**The biaxial strain in the (001) plane at which LaAlO3 (cubic perovskite) reaches a chosen mean nearest-neighbour distance**

The task is to find the biaxial strain in the (001) plane at which LaAlO3 (cubic perovskite) has a mean nearest-neighbour distance of 2.0160 Å, to within 0.0008 Å. The mean nearest-neighbour distance is calculated with LDA in VASP. Runs are possible at -0.8, 0, +0.8 and +1.6 % and at no other setting.

We start at 0 %. The result is 2.0265 Å. It is known that stretching a crystal usually moves its atoms apart. Since the value so far is too high, this points the search toward −0.8 %, and that setting gives 2.0155 Å. At −0.8 %, the value is 2.0155 Å, which meets the target of 2.0160 Å. The search took two runs. If we interpolate between the runs, exactly 2.0160 Å corresponds to about −0.764 %.